# The density of crystals of space group Fm-3m: looking for a match

Which of 12 crystals of space group Fm-3m has a density of 3.4 g/cm³, within 0.4 g/cm³? The density is calculated with PBE in SIESTA, one candidate at a time. The candidates are listed below together with their mean atomic mass, which is known beforehand.

| candidate | mean atomic mass (u) |
|---|---|
| Cs2YAgBr6 | 94.20 |
| K2MoCl6 | 42.98 |
| Cs2AlInCl6 | 62.03 |
| NiCu3 | 62.33 |
| Cu3Sn | 77.34 |
| VW3 | 150.62 |
| Cs2NaYF6 | 49.17 |
| Ba2TiMoO6 | 51.45 |
| Ba2ZrRuO6 | 56.29 |
| Cs2MoCl6 | 63.83 |
| NaAu3 | 153.47 |
| Sr2CuWSe6 | 89.65 |

Among crystals of space group Fm-3m, previous calculations indicate that a higher mean atomic mass usually goes with a higher density. This trend informs which candidate to examine next. The first calculation, for Cs2YAgBr6, yields 4.4 g/cm³. The result exceeds the target, and the search turns to a lower mean atomic mass. The choice is Sr2CuWSe6, at 89.65 u, which yields 5.8 g/cm³. With Sr2CuWSe6, the value moved in the wrong direction, a reminder that the mean atomic mass is only a rough guide. The search proceeds. With the value above the target, Cs2MoCl6 is chosen for its lower mean atomic mass of 63.83 u. Its result is 3.3 g/cm³. This crystal fulfils the requirement, and no further candidates need to be examined.